The question is at which biaxial strain in the (010) plane the mean nearest-neighbour distance of AlInO3 (Imma) reaches 1.944 Å, within 0.002 Å. Calculations with PBE in VASP 6.6.1 answer it. Runs are available only at -2, -1, 0, +1 and +2 %.

Run one is at 0 % and gives 1.959 Å.

So far the result is too high. Because stretching a crystal usually moves its atoms apart, the search moved to −2 %. That run gave 1.940 Å.

The target lies between the results at −2 % and 0 %. The next run is at −1 %, between them. It gives 1.950 Å.

The settings −2 % and −1 % are neighbours. The target of 1.944 Å lies between their results. Neither result is within the tolerance. The closer one is −2 %, with 1.940 Å. A straight line between the two results reaches the target at about −1.6 %.